We seek the biaxial strain in the (001) plane for which the calculated strain normal to the plane of CaZnO2 (P-4m2) equals −3.442 % within 0.400 %. All runs use MACE-MPA-0+D3(BJ) in MACE. Calculations are available only at the following settings: -1.5, -0.75, +0.75 and +1.5 %.

The search starts at +0.75 %. The result there is −2.347 %. The value so far is too high. Since a crystal that is stretched in a plane usually gets thinner across it, the next setting is +1.5 %, which gives −3.677 %. This meets the target of −3.442 % within the tolerance. The search is complete. If the runs are interpolated, the setting that gives exactly −3.442 % is about +1.367 %.